### Finding the biaxial strain in the (0001) plane that gives BN (P6_3/mmc) a chosen density

What biaxial strain in the (0001) plane brings the density of BN (P6_3/mmc) to 2.19 g/cm³? We accept anything within 0.01 g/cm³ and find it with optB88-vdW calculations in SIESTA 5.4.2. The settings we can run are 0, +1.2, +2.4 and +3.6 %, and those are the only ones available to us.

At +1.2 %, our first calculation comes out at 2.24 g/cm³. Here the physics tells us where to go: stretching a crystal usually lowers its density. Our value is too high, so we step to +2.4 % and get 2.19 g/cm³. That is within the tolerance of the target, so the search ends here.